## Screening crystals of space group I4/mmm by maximum zone-centre phonon frequency without LO shift

The task: among 8 crystals of space group I4/mmm, find one with a maximum zone-centre phonon frequency without LO shift of 457 cm⁻¹, within 10 cm⁻¹. Each candidate is calculated in turn with RPBE in SIESTA 5.4.2.

We already have the mean atomic mass for all candidates:

| candidate | mean atomic mass (u) |
|---|---|
| SrAl4 | 39.1 |
| Al2Co | 37.6 |
| LaAl4 | 49.4 |
| SrNi2As2 | 71.0 |
| Pt3W | 192.3 |
| BaAl4 | 49.1 |
| ZrH2 | 31.1 |
| LiHf2 | 121.3 |

Among crystals of space group I4/mmm, a higher mean atomic mass mostly goes with a lower maximum zone-centre phonon frequency without LO shift. Earlier results show this. We use it to pick the next candidate. The first candidate is LaAl4. Its maximum zone-centre phonon frequency without LO shift comes out at 367 cm⁻¹. Too low. We move to a lower mean atomic mass and pick Al2Co (37.6 u). The result is 458 cm⁻¹. That is close enough to 457 cm⁻¹. The search ends after two runs.